### Finding a crystal with a wanted ionisation energy among films that contain nitrogen

This search covers 8 films that contain nitrogen. The aim is an ionisation energy of 5.56 eV, with a tolerance of 0.05 eV, and the ionisation energy is computed with vdW-DF2 in SIESTA 5.4.2 for one candidate at a time. The crystal structures were relaxed beforehand with PBE, a different method from the one used for these values.

For each candidate, the band gap is known from previous calculations, as listed below.

| candidate | crystal structure | film | band gap (eV) |
|---|---|---|---|
| ScInN2(010) | C2/m | 6.5 Å | 0.359 |
| B2PN(11-20) | R3m | 7.3 Å | 0.615 |
| ZnGeN2(11-20) | R3m | 4.8 Å | 0.494 |
| MgSiN2(010) | Pna2_1 | 16.2 Å | 3.069 |
| Ga2PN(11-20) | P3m1 | 7.1 Å | 1.006 |
| Sc5GaN6(100) | C2/m | 20.3 Å | 0.297 |
| MgSnN2(11-20) | P3m1 | 3.5 Å | 1.266 |
| BN(10-10) | wurtzite | 8.8 Å | 4.005 |

A useful guide comes from earlier results for films that contain nitrogen: where the band gap is larger, the ionisation energy is mostly higher as well.

The first candidate is BN(10-10), and its ionisation energy comes out as 6.70 eV.

The target lies lower, so we went to a crystal with a smaller band gap: MgSiN2(010), at 3.069 eV, which gives 5.64 eV.

The result is above the target, which points to a crystal with a smaller band gap. Next is MgSnN2(11-20) (1.266 eV), giving 5.66 eV.

This is a step away from the target. MgSnN2(11-20) does not follow the rule of thumb, so the band gap cannot be the whole story. Since the value is too high, we picked Ga2PN(11-20), which has a smaller band gap of 1.006 eV. The result is 5.58 eV.

This crystal meets the target within the tolerance, so no further candidates were needed after four runs.